**Finding the biaxial strain in the (001) plane that gives Al2CuPt (P2/m) a chosen strain normal to the plane**

For Al2CuPt (P2/m), the task is to find the biaxial strain in the (001) plane at which the strain normal to the plane equals 3.3 % to within 0.3 %. The runs below are PBEsol calculations done in GPAW 26.7.0. Keep in mind that the settings are fixed in advance. Only -3, -1.5, +1.5 and +3 % can be used.

We start at +3 %. This gives -2.4 %.

We know that a crystal that is stretched in a plane usually gets thinner across it. With the current value too low, this points to +1.5 % as the next setting, which gives -1.2 %.

A straight line through the last two runs reaches the target at about -4.1 %. The nearest available setting is -3 %, which gives 3.1 %.

That is close enough to 3.3 %, and no further runs are needed.